Which of 9 crystals of space group R3m that contain nitrogen has an elastic constant C44 of 58 GPa, to within 3 GPa? Candidates are calculated one after another with PBEsol in the unnamed plane-wave code. Previous calculations give the following values of the formation energy for the candidates.

| candidate | formation energy (eV/atom) |
|---|---|
| TiAlCN | -0.8997 |
| Ga5AsP3N | -0.2570 |
| Y2ScGaN4 | -1.3922 |
| Ga3In2N5 | -0.2716 |
| Y2ScInN4 | -1.3613 |
| TaMoN | -0.6038 |
| Al5AsP3N | -0.5055 |
| Sc3GaInN5 | -1.1978 |
| Y2ScAlN4 | -1.6220 |

Among crystals of space group R3m that contain nitrogen, earlier results indicate that a higher formation energy mostly goes with a lower elastic constant C44. The choice of candidates follows this trend.

The search begins with Y2ScInN4, for which the calculated elastic constant C44 is 95 GPa.

That is too high, so the next candidate has a higher formation energy: TiAlCN, at -0.8997 eV/atom. It gives 134 GPa.

The calculation for TiAlCN does not follow the rule of thumb, as the result moves away from the target. Other factors besides the formation energy therefore play a part, and further candidates are examined. With the value too high, Ga5AsP3N is chosen next for its higher formation energy of -0.2570 eV/atom. The calculation returns 44 GPa.

The straight line defined by the last two results meets the target at a formation energy of approximately -0.3570 eV/atom. The next calculation is therefore for Ga3In2N5, whose formation energy of -0.2716 eV/atom is the closest available, and it gives 59 GPa.

This lies within the tolerance around the target of 58 GPa, so this crystal is the one sought. The search required four runs.